Solving for the pressure at which Ba3Ti2SnO9 (Cmmm) reaches a target lattice parameter c

The question is at which pressure the lattice parameter c of Ba3Ti2SnO9 (Cmmm) reaches 4.058 Å. A tolerance of 0.004 Å is allowed. Calculations with PBEsol+U in SIESTA answer it. We can run the calculation at 0, 2.5, 5 and 10 GPa, and at no other setting.

At 5 GPa, the first run yields 4.020 Å.

The value so far is too low. We know that pressure usually shortens the lattice parameters. The next setting is therefore 2.5 GPa. It gives 4.039 Å.

The linear estimate from the last two runs is about 0.0 GPa. We run the nearest setting, 0 GPa. The result is 4.059 Å.

This is close enough. The search is complete after three runs.

The table lists every run described above, in the order in which it was made.

| pressure (GPa) | c (Å) |
|---|---|
| 5 | 4.020 |
| 2.5 | 4.039 |
| 0 | 4.059 |